Which biaxial strain in the (001) plane gives PbO2 (rutile) a density of 8.64 g/cm³? We accept any result within 0.02 g/cm³. To find out, we run CHGNet 0.3.0 calculations in the chgnet package. Only the following settings can be chosen for a run: 0, +1, +2 and +3 %.

We begin at +2 %. The first run gives 8.74 g/cm³. The current value is too high. Here the physics helps, since stretching a crystal usually lowers its density. The next setting is therefore +3 %. It gives 8.63 g/cm³. +3 % is the answer. It gives 8.63 g/cm³, which meets the target of 8.64 g/cm³. This took two runs. If we interpolate between the runs, we can go one step further. Exactly 8.64 g/cm³ would be reached near +2.91 %.